# Crystals that contain molybdenum: selection by density of states near the Fermi level

Which of 8 crystals that contain molybdenum has a density of states near the Fermi level of 0.236 states/eV per atom within 0.030 states/eV per atom? Candidates calculated in turn with LDA using VASP 6.6.1. Geometry from a prior relaxation with PBEsol. Candidates with their known mean atomic mass:

```
candidate  structure  mean atomic mass (u)
Co6WMo         P-6m2                  79.2
MoSi3C4         P3m1                  28.5
ZrMoSnC         Pmm2                  79.5
TiMoSnC         Pmm2                  68.6
LiMoO2          R-3m                  33.7
Mo2N           P-31m                  68.6
ZrMoN2          R-3m                  53.8
TiCo4Mo        F-43m                  63.3
```

For crystals that contain molybdenum, earlier results give a trend: where the mean atomic mass is higher, the density of states near the Fermi level is mostly higher. The choice of candidates follows this. Mo2N first. Result 0.630 states/eV per atom. Above target, so lower mean atomic mass next: ZrMoN2, mean atomic mass 53.8 u, gives 0.533 states/eV per atom. Too high, so the search moves to a lower mean atomic mass. LiMoO2, with 33.7 u, gives 0.241 states/eV per atom. This is the crystal sought. Search closed.